We want the biaxial strain in the (001) plane that brings the mean nearest-neighbour distance of TiSi2C3 (I-4m2) to 1.9155 Å, give or take 0.0010 Å. Calculations with PBEsol, run in VASP 6.6.1, are used to find it. For reference, the available settings are 0, +1, +2 and +3 %, and no others.

The first run, at +3 %, gives 1.9368 Å.

+1 % was chosen next because stretching a crystal usually moves its atoms apart and the last value was too high. It comes out at 1.9224 Å.

A straight line through the last two runs reaches the target at about 0.0 %. The nearest setting available is 0 %, which gives 1.9151 Å.

Inside the tolerance, so no further runs are needed. Three runs in all.